At what share of Ga replaced by In does the formation energy of Ga2TeS2 (I4_1md) reach -0.63 eV/atom, to within 0.01 eV/atom? We answer this with calculations using optPBE-vdW in VASP 6.6.1. We can carry out runs at 0, 25, 50, 75 and 100 % and at no other settings.

The first run, at 100 %, gives -0.54 eV/atom. Starting at an end of the range gave a value that was too high. That leaves a single direction to search in, and the next choice is 50 %. It yields -0.60 eV/atom. A straight line through the last two runs reaches the target at about 25 %. The nearest setting available is 25 %, which gives -0.63 eV/atom. This meets the tolerance, and no further runs are needed.